## Choice of the share of Hg replaced by Cd for a wanted volume per atom in HgSe (zinc blende)

The task is set for HgSe (zinc blende). At which share of Hg replaced by Cd does its volume per atom come to 28.75 Å³, within 0.04 Å³? Calculations with PBEsol in VASP 6.6.1 are used to answer this. No settings other than 0, 25, 50, 75 and 100 % can be used for the runs.

The search is started at 100 %. The result is 28.23 Å³. Too low a value was returned by the first run. That run had been made at an extreme setting. For this reason the remaining candidates all lie on one side, and 50 % is taken next. The result is 28.63 Å³.

A straight line through the last two runs reaches the target at about 35 %. The nearest available setting is 25 %. It gives 28.83 Å³. The target of 28.75 Å³ is bracketed by 25 % and 50 %. These settings are neighbours, so nothing lies between them. Neither result is within the tolerance. 25 % gives the closest value, 28.83 Å³. The estimate from a straight line between the two is about 35 %.